Search among crystals of space group P3m1 for a given bulk modulus

The aim is to find which of 10 crystals of space group P3m1 has a bulk modulus of 128.79 GPa, within 6.00 GPa. The bulk modulus is calculated for one candidate at a time with PET-OMat-S in UPET. The following values of the volume per atom come from earlier calculations on the candidates.

| candidate | volume per atom (Å³) |
|---|---|
| Mg2ZnTe2S | 29.28 |
| Zn2HgTe2Se | 29.87 |
| Hf4PtSnC4 | 17.70 |
| ZnCd3Te4 | 34.64 |
| SiGe2Pb3 | 32.62 |
| CoNiMo | 12.59 |
| AlInAs2 | 26.45 |
| TiTaNbC3 | 10.98 |
| Mn3Co2PtSb3 | 17.64 |
| MgPb2Se2S | 25.83 |

The candidates are crystals of space group P3m1. For such crystals of space group P3m1, earlier results link a larger volume per atom with a lower bulk modulus in most cases. The choice relies on this link.

Mg2ZnTe2S is calculated first and gives 39.02 GPa. Below target. Next is Hf4PtSnC4, chosen for its smaller volume per atom (17.70 Å³), with the result 126.21 GPa. With this result the target of 128.79 GPa is met, and the search stops after two runs.